The minimum optical phonon frequency of crystals with the antifluorite structure and a search for a target value

Our candidates are 11 crystals with the antifluorite structure. The goal is a minimum optical phonon frequency of 99 cm⁻¹, within 8 cm⁻¹. Each calculation uses r2SCAN in VASP 6.6.1 and covers one crystal. We already know the mean nearest-neighbour distance of each candidate from earlier calculations:

```
candidate  mean nearest-neighbour distance (Å)
Rb2S                                     3.366
Rb2O                                     2.927
In2Ni                                    2.671
Rb2Te                                    3.706
Mg2C                                     2.345
Pt2Si                                    2.468
Al2Co                                    2.428
Rb2Se                                    3.487
Cd2Pt                                    2.769
In2Ag                                    2.866
Mg2Pd                                    2.712
```

We can lean on earlier results for crystals with the antifluorite structure. In those, crystals with a larger mean nearest-neighbour distance mostly had a lower minimum optical phonon frequency. The choice follows this trend.

We start with Mg2C. The result is 383 cm⁻¹. We are above the target. So we look for a larger mean nearest-neighbour distance. Rb2Te, at 3.706 Å, gives 71 cm⁻¹. A straight line through the last two results puts the target at a mean nearest-neighbour distance of about 3.584 Å. Of the crystals left, Rb2Se comes nearest, at 3.487 Å. It gives 77 cm⁻¹. From the last two results, a straight line points to a mean nearest-neighbour distance of roughly 2.684 Å. We take In2Ni, with 2.671 Å, as the closest. It gives 139 cm⁻¹. That is too high. So next we pick a crystal with a larger mean nearest-neighbour distance: In2Ag, at 2.866 Å. It gives 104 cm⁻¹. So the search ends here, after five runs. This is the crystal we wanted.